Pressure as a means of setting the volume per atom of ScNbFe4 (P-6m2)

At which pressure does the volume per atom of ScNbFe4 (P-6m2) come to 12.84 Å³, within 0.05 Å³? This question is addressed by PET-OMat-S calculations performed with UPET. Runs are available exclusively at 0, 2.5, 5 and 7.5 GPa, and no intermediate settings were examined.

Starting at 0 GPa, we obtain 13.59 Å³.

The present value is too high. Because pressure lowers the volume per atom, the appropriate next setting is 5 GPa, and this yields 12.86 Å³.

The result agrees with 12.84 Å³ to within the tolerance, so the search ends here, after two runs in total.